The band gap across crystals that contain zinc and a match to the target

I went looking among 14 crystals that contain zinc for one with a band gap of 1.3 eV (tolerance 0.1 eV), running Quantum ESPRESSO with LDA on one candidate after another. I already had the mean atomic mass for all of them:

<table>
<tr><th>candidate</th><th>structure</th><th>mean atomic mass (u)</th></tr>
<tr><td>Zn3CdS4</td><td>P-4m2</td><td>54.6</td></tr>
<tr><td>ZnO</td><td>wurtzite</td><td>40.7</td></tr>
<tr><td>Mg2ZnO3</td><td>P2_1/m</td><td>27.0</td></tr>
<tr><td>Zn3CdSe3S</td><td>R3m</td><td>72.2</td></tr>
<tr><td>ZnIn2S4</td><td>spinel</td><td>60.5</td></tr>
<tr><td>ZnAu</td><td>NiAs type</td><td>131.2</td></tr>
<tr><td>Zn2CdSe3</td><td>P3m1</td><td>80.0</td></tr>
<tr><td>ZnNi</td><td>P4/mmm</td><td>62.0</td></tr>
<tr><td>Zr4ZnPt</td><td>C2/m</td><td>104.2</td></tr>
<tr><td>ZnAg3</td><td>C2/m</td><td>97.2</td></tr>
<tr><td>BaSrZnMoO6</td><td>F-43m</td><td>48.2</td></tr>
<tr><td>ZnNiPd2</td><td>Pmm2</td><td>84.2</td></tr>
<tr><td>NaZnAs</td><td>P4/nmm</td><td>54.4</td></tr>
<tr><td>ZnCd5O6</td><td>P-3m1</td><td>60.3</td></tr>
</table>

Among crystals that contain zinc, a higher mean atomic mass has mostly gone with a smaller band gap in earlier results. I let that steer which candidate to try. The first candidate was ZnNi. Its band gap is 0.0 eV. That was too low. I tried Mg2ZnO3 next, with a mean atomic mass of 27.0 u, which is lower, and found 3.3 eV. Following a straight line through the last two results, the target lies at a mean atomic mass of about 48.2 u. The nearest crystal left is BaSrZnMoO6 (48.2 u), and its result was 2.1 eV. A linear estimate from the two latest results gives a mean atomic mass near 62.3 u. I picked ZnIn2S4, whose mean atomic mass of 60.5 u is closest, and found 1.3 eV. So this is the crystal I was looking for, and I stopped after four runs.